Which pressure gives V2Cu3Ir3 (P-4m2) a change in volume per atom of -6.53 %, within 0.20 %? We answer this with PBEsol calculations in GPAW. The answer has to come from a fixed set of settings, because runs are possible only at 5, 10, 15 and 20 GPa.

Our first setting is 10 GPa. It gives -3.66 %.

That is too high, and one run does not show which way to go, so we try 20 GPa. It gives -6.55 %.

With this value inside the tolerance, the search is complete after two runs.